Problem: find the strain along [0001] under uniaxial stress for which the calculated mean nearest-neighbour distance of CrSi2 (P6_222) lies within 0.0020 Å of 2.4609 Å. Method: r2SCAN, in VASP. Only the following settings are available for runs: -1, -0.5, 0, +0.5 and +1 %.

The run at 0 % comes first and gives 2.4529 Å.

Our current result is too low. We know that stretching a crystal usually moves its atoms apart, and this tells us to move to +1 %. There the value is 2.4694 Å.

If the value changes linearly, the target lies at about +0.48 %. So we take +0.5 %, the nearest setting, and find 2.4611 Å.

We have reached the target of 2.4609 Å within the tolerance, which ends the search.

Here is the full list of runs from this exercise, kept in the order of calculation.

<table>
<tr><th>strain (%)</th><th>mean nearest-neighbour distance (Å)</th></tr>
<tr><td>0</td><td>2.4529</td></tr>
<tr><td>1</td><td>2.4694</td></tr>
<tr><td>0.5</td><td>2.4611</td></tr>
</table>